## Mean nearest-neighbour distance of V3Sn (P6_3/mmc) as a function of pressure, and where it meets the target

The question here is at which pressure the mean nearest-neighbour distance of V3Sn (P6_3/mmc) reaches 2.567 Å, within 0.001 Å. I answered it with PBEsol calculations in Quantum ESPRESSO. I should say that runs are possible at 0, 2, 4 and 8 GPa and at nothing in between.

The first run was at 0 GPa, with a result of 2.577 Å. Up to now the value is too high. It is known that pressure usually brings the atoms closer together. Following that, the search moves on to 4 GPa, where the result is 2.567 Å. This result is close enough to 2.567 Å, so no further runs are needed. The search took two runs in total.